**Surface energy of FeNi (C2/m) as a function of thickness of a film with (001) faces**

We want the thickness of a film with (001) faces at which FeNi (C2/m) has a surface energy of 2.284 J/m², to within 0.020 J/m². The runs below use MACE-MPA-0 in MACE 0.3.16. Keep in mind that the calculations are available at 4.3, 8.5, 12.8 and 17 Å and at no other settings.

Run 1 is at 17 Å and yields 2.732 J/m². Starting from an extreme setting, the first result was too high. Settings on that side are exhausted by definition, so we move inward to 12.8 Å. The result there is 2.731 J/m². Since the last step moved toward the target without reaching it, we go further, to 8.5 Å, and obtain 2.725 J/m². We moved toward the target but did not reach it, so we continue to 4.3 Å. The result is 2.275 J/m². That meets the target within the tolerance, which ends the search after four runs.